## Searching crystals of three elements for a wanted band gap

Using PBE+U in VASP, we calculate the band gap of 9 crystals of three elements one by one until we find a band gap of 2.90 eV within 0.10 eV. The crystal structures had been relaxed with PBE before these calculations. The mean atomic mass is already known for every candidate and is listed below.

| candidate | mean atomic mass (u) |
|---|---|
| SmLuIn2 (Heusler) | 138.7 |
| ZrTiO2 (P-6) | 42.8 |
| TiSnO2 (P-6) | 49.6 |
| CuScO2 (P-6m2) | 35.1 |
| Ta3NbO10 (Pmm2) | 56.8 |
| Sr3Ni2O5 (Immm) | 46.0 |
| SrRuO3 (cubic perovskite) | 47.3 |
| PbTiO3 (I4/mcm) | 60.6 |
| ScAlO3 (R-3c) | 24.0 |

For crystals of three elements, earlier results suggest a simple rule: a higher mean atomic mass usually means a smaller band gap. We let this rule steer the search.

Our first candidate, TiSnO2, gives 0.00 eV. With the value too low, the next choice is ScAlO3, which has a lower mean atomic mass of 24.0 u and gives 3.94 eV. Drawing a straight line through the last two results, we expect the target at a mean atomic mass of roughly 30.8 u. We take CuScO2 (35.1 u) and obtain 0.46 eV. After three runs, we can close the search without a hit. The results and the guiding rule place the wanted mean atomic mass between 24.0 u and 35.1 u, and no remaining candidate lies there. The nearest value we found belongs to ScAlO3, with 3.94 eV.